# Setting the density of ZnInSiN3 (Cc) through the choice of biaxial strain in the (001) plane

The task is to find the biaxial strain in the (001) plane that puts the density of ZnInSiN3 (Cc) at 5.606 g/cm³, with a tolerance of 0.010 g/cm³. We calculate with MACE-MPA-0, using MACE 0.3.16. The available settings are -1.2, 0, +1.2 and +2.4 %. There are no runs at any other setting.

The first calculation, at 0 %, yields 5.701 g/cm³.

Current value: too high. The physics says that stretching a crystal usually lowers its density, so the next setting is +1.2 %, and it yields 5.611 g/cm³. This lies within the tolerance of the target, and the search is done.